## Candidates for a given volume per atom among crystals of space group R3m

Among 14 crystals of space group R3m, a crystal with a volume per atom of 18.8 Å³, within 0.7 Å³, is sought. Candidates are calculated one after the other with PBE in SIESTA. The table below lists the known mean atomic mass of each candidate.

| candidate | mean atomic mass (u) |
|---|---|
| AlGa4SbAs4 | 73 |
| Ti2Mo2C3 | 46 |
| Zn3GaInO6 | 43 |
| Cs2TiBr3Cl3 | 73 |
| AlGaSbAs | 73 |
| Al2Ga2As3N | 54 |
| Al2PN | 25 |
| Al3In2As3P2 | 60 |
| ScBN2 | 21 |
| Li4HgRh2Pb | 80 |
| ZnSnN2 | 53 |
| Al3InP4 | 40 |
| CdNiSe2 | 82 |
| ZnCd7Te4S4 | 93 |

The selection is guided by a trend seen in earlier results for crystals of space group R3m: where the mean atomic mass is higher, the volume per atom is mostly larger as well. A first calculation was made for AlGaSbAs, giving 27.1 Å³. The last result lies above the target, which points to a crystal with a lower mean atomic mass. Zn3GaInO6, at 43 u, produces 12.4 Å³. A linear estimate from the last two results places the target near a mean atomic mass of 56 u. The closest remaining candidate is Al2Ga2As3N, at 54 u, for which 21.1 Å³ was obtained. A straight line through the last two results puts the target at a mean atomic mass of about 51 u. Of the remaining candidates, ZnSnN2 comes nearest (53 u), and it gave 14.3 Å³. At this stage the search is considered complete, with no crystal found. The results so far, read together with the search rule, point to a mean atomic mass between 53 u and 54 u. No untried candidate is located in that range. Of all the results, the one for Al2Ga2As3N came closest, at 21.1 Å³. The total effort amounted to four runs.